Among 9 crystals of two elements, we look for one with a c-axis lattice thermal conductivity at 300 K of 44.5 W/(m K), within 2.0 W/(m K). The c-axis lattice thermal conductivity at 300 K is calculated with PBEsol using VASP 6.6.1, for one candidate after another.

Earlier calculations already give the Debye temperature of each candidate, as listed in the table below.

```
candidate,structure,elastic Debye temperature (K)
SiO2,rutile,1170.1
GeSe2,I-42d,169.2
BaS3,P-42_1m,289.5
Si3Ge,R3m,522.1
SiGe,R-3m,450.3
GeO2,P3_221,335.4
Si7Sn,P-4m2,498.1
GeSe,R3m,286.6
CdS,P6_3mc,219.6
```

Since earlier results for crystals of two elements show that a higher Debye temperature mostly goes with a higher c-axis lattice thermal conductivity at 300 K, we can use the Debye temperature to guide the choice.

The first candidate is Si3Ge, with a c-axis lattice thermal conductivity at 300 K of 56.5 W/(m K).

Too high. SiGe, with a lower Debye temperature of 450.3 K, comes next. It yields 44.4 W/(m K).

That is close enough to 44.5 W/(m K), and the search ends with this crystal.